Among 13 crystals that contain magnesium, one with a minimum optical phonon frequency of 107.01 cm⁻¹ (within 4.00 cm⁻¹) is sought. Candidates are calculated one after the other with optB88-vdW in SIESTA.

Values of volume per atom known from earlier calculations are listed below for each candidate:

```
candidate     structure  volume per atom (Å³)
Mg2Sn      antifluorite                26.278
Mg3HgTe4          P-43m                34.958
LiMgAuSn          F-43m                18.952
Mg4SiSnO8         F-43m                10.807
LiMgBi           P4/nmm                23.809
Mg4PCl5           P-62m                25.044
Mg2VGaP4            I-4                22.731
MgS            wurtzite                23.370
MgAg3        Cu3Au type                17.877
LiMgPtSn          F-43m                17.345
Mg3ZnO4            C2/m                 9.728
Mg3Se2S           I-4m2                25.799
LiMgSb           P4/nmm                22.104
```

For crystals that contain magnesium, earlier results show that a larger volume per atom mostly goes with a lower minimum optical phonon frequency. This was used to guide the choice. The search begins with Mg2VGaP4. Its minimum optical phonon frequency comes out as 89.19 cm⁻¹. This is too low, so a crystal with a smaller volume per atom is taken next: LiMgAuSn, with a volume per atom of 18.952 Å³. It gives 104.32 cm⁻¹. This is therefore the crystal that was being looked for, with the target of 107.01 cm⁻¹ met within tolerance.